### Finding the biaxial strain in the (001) plane that gives TaMo3Te3S5 (Pm) a desired density

To find out which biaxial strain in the (001) plane gives TaMo3Te3S5 (Pm) a density of 7.390 g/cm³, within 0.020 g/cm³, we carry out a series of PBE+D3(BJ) calculations in VASP 6.6.1. Calculations are available only at the following settings: -3.6, -2.4, -1.2 and 0 %.

The search opens with a run at 0 %, which gives 6.992 g/cm³. The value so far is too low. Since stretching a crystal usually lowers its density, the next setting to try is -1.2 %, which gives 7.124 g/cm³. Following a straight line through the previous two results leads to about -3.6 %, so the next run is at -3.6 %. It gives 7.404 g/cm³. This is close enough to 7.390 g/cm³ to end the search, which took three runs in total.